Finding a target band gap among crystals of space group Cc

In this part I wanted to find out which of 8 crystals of space group Cc has a band gap of 0.808 eV, within 0.008 eV. I calculated the band gap for one candidate at a time with rev-vdW-DF2 in Quantum ESPRESSO 7.5. The table below lists the formation energy of each candidate, taken from earlier calculations.

\begin{tabular}{lr}
\hline
candidate & formation energy (eV/atom) \\
\hline
GeSnS2 & -0.47 \\
WMoSe4 & -0.64 \\
WMoTe4 & -0.14 \\
PtBrCl & -0.39 \\
WMoS4 & -1.01 \\
Hg4Se3S & -0.15 \\
Ge2SeS & -0.32 \\
Ge3SnSe4 & -0.30 \\
\hline
\end{tabular}

For crystals of space group Cc, earlier results suggest that the band gap is mostly smaller when the formation energy is higher. I used this rule to pick candidates.

I started with Ge2SeS, which gave 0.905 eV. This was too high, so I chose a crystal with a higher formation energy next: WMoTe4, whose formation energy is -0.14 eV/atom. It gave 0.811 eV. This crystal is the one I was looking for, so the search ended there.